### Determination of the biaxial strain in the (100) plane that gives Al2SiO5 (Pnma) a specified minimum direct gap

The task is to determine the biaxial strain in the (100) plane at which the minimum direct gap of Al2SiO5 (Pnma) reaches 7.267 eV, within 0.010 eV. This is addressed by calculations with mBJ in VASP. The geometries were taken from an earlier relaxation with r2SCAN. Calculations are available only at the following settings: -0.8, 0, +0.8 and +1.6 %.

An initial run is made at 0 % and gives 7.293 eV. This is above the target. As a single run does not show in which direction to move, a second run is made at +0.8 %. It gives 7.220 eV. No setting is found. The target of 7.267 eV falls between the results of 0 % and +0.8 %, which are adjacent settings, and neither is within the tolerance. The result for 0 %, 7.293 eV, is the closer of the two. Linear interpolation gives about +0.28 % as the setting that would meet the target.